Search over pressure for the target mean nearest-neighbour distance of SiO2 (rutile)

The aim here is to find the pressure at which SiO2 (rutile) has a mean nearest-neighbour distance of 1.765 Å, to within 0.001 Å. The runs were done with PBE in VASP 6.6.1. Calculations are available only at the following settings: 0, 3, 6, 9 and 12 GPa.

Starting from 12 GPa, the first result is 1.761 Å. The value so far is too low. Since pressure usually brings the atoms closer together, the next setting to try is 9 GPa, which gives 1.765 Å. This is within the tolerance of the target, so the search stops here after two runs.